# Adjustment of share of P replaced by As to meet a mean nearest-neighbour distance specification for SnP (rock salt)

The task is to locate the share of P replaced by As at which SnP (rock salt) reaches a mean nearest-neighbour distance of 2.813 Å, with a tolerance of 0.005 Å. Calculations were done with PBE+D3(BJ) in VASP. Runs are available only at 0, 25, 50, 75 and 100 %.

Run 1 was made at 25 % and gave 2.786 Å. The result falls short of the target, and a single run cannot tell which way to move. At 0 %, the second run gives 2.758 Å.

A straight line through the last two runs reaches the target at about 49 %. The nearest available setting is 50 %, which gives 2.814 Å. That meets the target: at 50 %, the result is 2.814 Å, after three runs in total.